Which biaxial strain in the (001) plane gives ZrHfGe2O8 (P422) the strain normal to the plane I want

Goal: a strain normal to the plane of 0.821 % for ZrHfGe2O8 (P422), within 0.200 %, by adjusting the biaxial strain in the (001) plane. Calculations: PET-OMAD-S, UPET 0.3.1. Runs are possible at -2.4, -1.2, +1.2 and +2.4 % and at no other settings.

At +1.2 % the result is −0.751 %. The result so far is too low. Since a crystal that is stretched in a plane usually gets thinner across it, I moved to −1.2 %, which gives 0.782 %. That is close enough to 0.821 %, so I ended the search here.